### Tuning the phonon-limited electron mobility at 300 K across the stress of BeS (zinc blende) by strain along [110] under uniaxial stress

For BeS (zinc blende), the strain along [110] under uniaxial stress is adjusted until the calculated phonon-limited electron mobility at 300 K across the stress lies within 5.00 cm²/(V s) of 502.46 cm²/(V s). All runs use PBEsol in Quantum ESPRESSO. The mobility also draws on other calculations: HSE06 bands from VASP, and GGA electron–phonon couplings from Quantum ESPRESSO. Calculations are available only at the following settings: -0.5, 0, +0.5 and +1 %.

Starting at 0 %, the result is 574.20 cm²/(V s).

The value is above the target. To find which way the setting must move, a second run is made at +0.5 %, which gives 504.73 cm²/(V s).

The deviation from 502.46 cm²/(V s) is within the tolerance. The search is complete after two runs.